### Which of the crystals of space group Pm that contain antimony has the formation energy we are after?

In this exercise, we search 11 crystals of space group Pm that contain antimony for one with a formation energy of −0.26 eV/atom, to within 0.02 eV/atom. Each candidate is calculated separately with r2SCAN in VASP 6.6.1.

From earlier calculations we already know the mean nearest-neighbour distance of every candidate. Here they are:

```
candidate       mean nearest-neighbour distance (Å)
Ga2In2SbAsP2                                   2.46
Bi5Sb3S12                                      2.59
Al2GaIn5Sb2As6                                 2.58
Nb2VSbO10                                      1.86
Ge4Bi3SbTe10                                   2.84
In3Ag3PbSb                                     2.83
Al5InSb6                                       2.68
In3Ag3SnSb                                     2.83
AlIn5SbAs5                                     2.60
AlIn7Sb3As2P3                                  2.57
Al4SbAs2P                                      2.44
```

To choose the next candidate, we use a trend seen in earlier results for crystals of space group Pm that contain antimony: those with a larger mean nearest-neighbour distance mostly have a higher formation energy. Our first run is for Al2GaIn5Sb2As6, which gives −0.35 eV/atom. We need a higher result, which points to a larger mean nearest-neighbour distance. AlIn5SbAs5, with 2.60 Å, gives −0.38 eV/atom. The result for AlIn5SbAs5 is further off, although the rule of thumb said otherwise. This shows that the mean nearest-neighbour distance does not tell the whole story. We go on. We need a higher result, which points to a larger mean nearest-neighbour distance. Al5InSb6, with 2.68 Å, gives −0.25 eV/atom. This lies within the tolerance of the target, so we have found our crystal.